# Search over the strain along [11-20] under uniaxial stress for a target volume per atom of ZrW2MoN4 (P3m1)

Calculations with PBEsol in SIESTA 5.4.2 were used to establish the strain along [11-20] under uniaxial stress at which ZrW2MoN4 (P3m1) attained a volume per atom of 10.422 Å³, with a tolerance of 0.010 Å³. The grid of settings comprised 0, +1, +2 and +3 % only.

The first run, at 0 %, gave 10.388 Å³. The value obtained so far was too low. Since stretching a crystal usually gives it more volume, the next run used +2 %, which gave 10.490 Å³. A linear estimate from the last two runs placed the target near +0.7 %, so the next run was made at +1 %, the closest available setting. It gave 10.440 Å³. Between 0 % and +1 %, two adjacent settings, the results enclosed the target of 10.422 Å³, but neither came within the tolerance. The closer of the two was +1 %, which gave 10.440 Å³. By linear interpolation, the target would be reached at about +0.7 %.